For ScAlMgO4 (R3m), the pressure that gives a lattice parameter a of 3.230 Å within 0.002 Å is determined with PBEsol, using VASP 6.6.1. Only the settings 0, 2, 4 and 8 GPa are available for runs.

The search is started at 0 GPa, where 3.242 Å is obtained.

The value obtained so far is too high. Since pressure usually shortens the lattice parameters, 4 GPa was run next, and 3.219 Å was obtained.

By linear estimate, the target should be reached at about 2.1 GPa. The next run is therefore made at 2 GPa, which gives 3.230 Å.

This is within the tolerance, and the search ends after three runs.